**The share of Ba replaced by Sr at which BaLiP (P6_3/mmc) reaches a given lattice parameter c**

This part of the data set asks at which share of Ba replaced by Sr the lattice parameter c of BaLiP (P6_3/mmc) reaches 8.05 Å, within 0.03 Å. The answer comes from calculations with PBEsol in VASP. Calculations exist at 0, 25, 50, 75 and 100 %. Settings in between were not run.

The first run, at 50 %, gives 8.24 Å.

The value is above the target, and a single run does not show the direction to take. A second run at 100 % gives 7.91 Å.

Drawing a straight line through the last two results puts the target near 79 %. The closest setting that can be used is 75 %, and it gives 8.07 Å.

Since this falls within the tolerance, the search is complete.

The table below lists all of the runs described above, in the order in which they were made.

<table>
<tr><th>share replaced (%)</th><th>c (Å)</th></tr>
<tr><td>50</td><td>8.24</td></tr>
<tr><td>100</td><td>7.91</td></tr>
<tr><td>75</td><td>8.07</td></tr>
</table>